The task: among 9 crystals of space group P6_3/mmc, find one with a band gap of 4.210 eV, give or take 0.200 eV. Each candidate is calculated separately with PBE+D3, using GPAW.

From earlier calculations we already know the mean nearest-neighbour distance of every candidate:

```
candidate  mean nearest-neighbour distance (Å)
CsMgBr3                                   2.92
InSe                                      2.66
CsCaBr3                                   3.09
SiS2                                      2.37
SnS2                                      2.63
InTe                                      2.82
GaS                                       2.36
InS                                       2.53
CsCdBr3                                   3.02
```

For crystals of space group P6_3/mmc, earlier results show the mean nearest-neighbour distance and the band gap mostly rising together, so a larger mean nearest-neighbour distance suggests a larger band gap. That guides our choice.

First up is SiS2, with a result of 0.000 eV.

Being below the target, the result points to a larger mean nearest-neighbour distance. For CsCdBr3 (mean nearest-neighbour distance 3.02 Å), the calculation gave 2.904 eV.

This is too low, so a crystal with a larger mean nearest-neighbour distance is chosen next: CsCaBr3, with a mean nearest-neighbour distance of 3.09 Å. It gives 4.229 eV.

The result is close enough, so the search can stop here with this crystal.